Among 13 films with (100) faces, I wanted to find one with a band gap of 2.352 eV, allowing 0.100 eV. Rather than calculating all of them, I computed the band gap with PBE in VASP 6.6.1 for one candidate after another.

The following table summarises the mean nearest-neighbour distance of each candidate, taken from calculations carried out earlier.

| candidate | crystal structure | film | mean nearest-neighbour distance (Å) |
|---|---|---|---|
| In3SbAs2(100) | Imm2 | 4.5 Å | 2.667 |
| ZrTiO4(100) | C2/m | 5.2 Å | 1.921 |
| ZrHfO4(100) | I-4m2 | 6.0 Å | 1.995 |
| LiNiP(100) | P4/nmm | 3.7 Å | 2.246 |
| YTaO4(100) | I-4m2 | 6.0 Å | 1.984 |
| LuInO3(100) | C2/m | 11.7 Å | 2.156 |
| Ta2Nb3N5(100) | C2 | 5.2 Å | 2.077 |
| Ga2InAg3(100) | – | 7 Å, Ga at the surface | 2.934 |
| ScGaO3(100) | Pnma | 5.4 Å | 1.913 |
| Al2SbAs(100) | P-4m2 | 6.4 Å | 2.563 |
| InTe(100) | I4/mcm | 12.9 Å | 3.020 |
| GaInO3(100) | C2/m | 12.9 Å | 1.930 |
| ZrTiSi2(100) | Pmn2_1 | 3.7 Å | 2.523 |

Earlier results for films with (100) faces show that those with a larger mean nearest-neighbour distance mostly have a smaller band gap. I use this to guide the choice of the next candidate.

I began with GaInO3(100), for which the band gap comes out as 1.611 eV.

As the value is too low, I went on to ScGaO3(100), whose mean nearest-neighbour distance of 1.913 Å is smaller. The calculation gives 2.393 eV.

With this, I have found the crystal sought. The search took two runs.